Identifying a crystal among crystals of three elements with a required bulk modulus

Among 13 crystals of three elements, a crystal with a bulk modulus of 264 GPa, within 7 GPa, is sought. The candidates are calculated individually with PBE in VASP 6.6.1.

The table below lists the mean nearest-neighbour distance of each candidate, taken from previous calculations.

```
candidate         structure  mean nearest-neighbour distance (Å)
Nb2SiN               P4/mmm                                2.397
KMnF3      cubic perovskite                                2.300
ZnAl2Se4             spinel                                2.515
Zn2CdO3                P3m1                                2.024
Al2CuAg                Pmm2                                2.682
Zr3MoN4               P-6m2                                2.239
Ba2SnO4                Pbam                                2.280
AlInO3                  R32                                1.991
Sc3In2N5               R-3m                                2.279
Cd4Se3S               P-43m                                2.624
Rb2HfCl6              Fm-3m                                2.732
TiCu2Ag             Heusler                                2.658
ZnSiN2                 R-3m                                2.003
```

Previous calculations on crystals of three elements show that a lower bulk modulus is mostly found together with a larger mean nearest-neighbour distance. The next candidate is chosen with this in mind.

Calculation begins with TiCu2Ag, which gives 127 GPa. The last value being too low, Zr3MoN4 follows, with a smaller mean nearest-neighbour distance of 2.239 Å. It returns 262 GPa. With this result inside the tolerance, the crystal is identified and the search stops.